## Search over pressure for the lattice parameter a of Cs2TiCl6 (Fm-3m)

At which pressure does the lattice parameter a of Cs2TiCl6 (Fm-3m) reach 9.62 Å, within 0.04 Å? Calculations with PET-OMat-S+D3(BJ) in UPET answer this. Values are available at 0, 1.5, 3, 4.5 and 6 GPa. Other settings have no entries.

First run: at 0 GPa, 10.26 Å.

Because pressure usually shortens the lattice parameters, a value that is too high calls for a move to 1.5 GPa. The run with 1.5 GPa gives 9.96 Å.

A linear estimate from the last two runs gives about 3.2 GPa. We run at the nearest setting, 3 GPa, and get 9.77 Å.

The last two runs give a linear estimate of about 4.2 GPa. The next run is at 4.5 GPa, the nearest available setting. It gives 9.62 Å.

This is within the tolerance. The search ends here.